### Density of TiMo7 (Cmmm) as a function of biaxial strain in the (100) plane

EAM calculations in LAMMPS locate the biaxial strain in the (100) plane that gives TiMo7 (Cmmm) a density of 9.67 g/cm³, within 0.02 g/cm³. The setup permits calculations at -3, -2, -1 and 0 % and at no other settings.

The first run, at 0 %, gives 9.43 g/cm³. The current result is too low, and stretching a crystal usually lowers its density. The search therefore tries -1 % next and obtains 9.55 g/cm³. The straight line through the two latest runs hits the target at about -2.0 %. We take -2 %, the nearest setting, and obtain 9.67 g/cm³. The result lies within the tolerance, which ends the search after three runs.